At which pressure does the lattice parameter b of Th2P2SeS (P2_1/m) reach 3.9468 Å, within 0.0030 Å? This was determined by MACE-MPA-0 calculations in MACE 0.3.16. Runs can be carried out at 0, 1, 2, 3 and 4 GPa and at no other settings.

Starting at 0 GPa, the calculation returns 3.9785 Å.

So far the value is too high. It is known that pressure usually shortens the lattice parameters. The search therefore continues with 2 GPa, and the result is 3.9472 Å. This agrees with the target of 3.9468 Å within the tolerance, and the search ends after two runs.